### Lattice parameter c of AlGa3P4 (Amm2) as a function of pressure

Calculations with SevenNet-l3i5, performed in SevenNet, are used to determine the pressure at which AlGa3P4 (Amm2) attains a lattice parameter c of 10.935 Å, within 0.010 Å. Calculations can be carried out only at the following settings: 0, 1.5, 3, 4.5 and 6 GPa.

The initial run is made at 0 GPa and gives 11.000 Å. At this stage the result was too high. It is known that pressure usually shortens the lattice parameters. Accordingly, the search moved to 1.5 GPa, where the calculated value was 10.931 Å. This result lies within the tolerance, and the search ended.